Finding a target volume per atom for TaNbN (P3m1) by varying the strain along [0001] under uniaxial stress

At which strain along [0001] under uniaxial stress does the volume per atom of TaNbN (P3m1) reach 13.299 Å³, within 0.004 Å³? We answer this with calculations using PBEsol in GPAW. Runs are available at -1, -0.5, 0, +0.5 and +1 % and at no other settings.

The first run, at +1 %, gives 13.344 Å³.

The value so far is too high. We know that stretching a crystal usually gives it more volume, so the next setting to try is +0.5 %. It gives 13.322 Å³.

From a linear estimate through the last two runs we get about −0.02 %, so we run at the nearest available setting, 0 %. It gives 13.299 Å³.

This is within the tolerance of the target, so the search ends here after three runs.